## Finding the thickness of a film with (001) faces at which VSi2 (Fddd) reaches a target density of states near the Fermi level

Here the task is to find which thickness of a film with (001) faces gives VSi2 (Fddd) a density of states near the Fermi level of 0.86 states/eV per atom, within 0.02 states/eV per atom, and LDA calculations in Quantum ESPRESSO 7.5 do the work. Keep in mind, though, that runs are possible at 6.2, 8.3, 10.4 and 12.5 Å and nowhere in between.

We start at 12.5 Å, which gives 0.73 states/eV per atom. An extreme setting was tried first, and its value is too low. The search therefore moves to the remaining side, starting with 10.4 Å, which yields 0.78 states/eV per atom. That moved the right way but not far enough, so we go further, to 6.2 Å, and get 1.06 states/eV per atom. The target is somewhere between 6.2 Å and 10.4 Å. We pick 8.3 Å, which lies between them, and that gives 0.85 states/eV per atom. So we have hit the target of 0.86 states/eV per atom within the tolerance, and it took four runs in total.